## A target formation energy among crystals that contain zinc

Which of these 12 crystals that contain zinc has a formation energy of -2.05 eV/atom, within 0.08 eV/atom? We calculate the formation energy one candidate at a time with optB88-vdW in SIESTA. Here is the volume per atom of each candidate, as found in earlier calculations.

| candidate | volume per atom (Å³) |
|---|---|
| Zn2SiO4 (Cmmm) | 10.0 |
| Ca2ZnCdO4 (P4/mmm) | 12.9 |
| ZnBeSe2 (P3m1) | 20.5 |
| Na6ZnSb2 (C2/m) | 28.2 |
| Zn2CdHgS4 (P3m1) | 23.4 |
| MgZn5O6 (P31m) | 12.2 |
| MgV2ZnF10 (C2) | 12.6 |
| Zn2SnO4 (Cmmm) | 12.3 |
| Zn4SbAs (P4mm) | 18.9 |
| ZnCdSn2O4 (P4/mmm) | 14.6 |
| ZnGa4CdO8 (F-43m) | 11.4 |
| Zn3CdO4 (Pm-3m) | 11.0 |

Earlier results for crystals that contain zinc show that those with a larger volume per atom mostly have a higher formation energy. We use this to choose the next candidate. The first candidate is ZnCdSn2O4, and its formation energy comes out as -1.12 eV/atom. Too high, which points to a smaller volume per atom. Zn2SiO4, at 10.0 Å³, gives -2.03 eV/atom. That is close enough to -2.05 eV/atom. This crystal is the answer, and the search took two runs.